Finding the shear strain between [001] and [110] that gives Li3Sb (Fm-3m) a specified minimum optical phonon frequency

For Li3Sb (Fm-3m), the shear strain between [001] and [110] is sought at which the minimum optical phonon frequency equals 156.69 cm⁻¹ within a tolerance of 2.00 cm⁻¹. The calculations are done with PBEsol in VASP. Runs are possible at 0, +1.8, +3.6 and +5.4 %, and at no intermediate or other setting.

The initial calculation at 0 % yields 179.18 cm⁻¹.

The first run, at the extreme setting, gave a value that was too high, which leaves only one direction open. The run at +3.6 % comes next and yields 162.18 cm⁻¹.

Drawing a straight line through the last two points puts the target near +4.8 %. The next run is therefore made at +5.4 %, the nearest available setting, and gives 153.24 cm⁻¹.

Since +3.6 % and +5.4 % are adjacent settings whose results enclose the target of 156.69 cm⁻¹, and neither lies within the tolerance, no suitable setting exists. The best available is +5.4 %, giving 153.24 cm⁻¹. A linear estimate between the two results puts the target at about +4.7 %.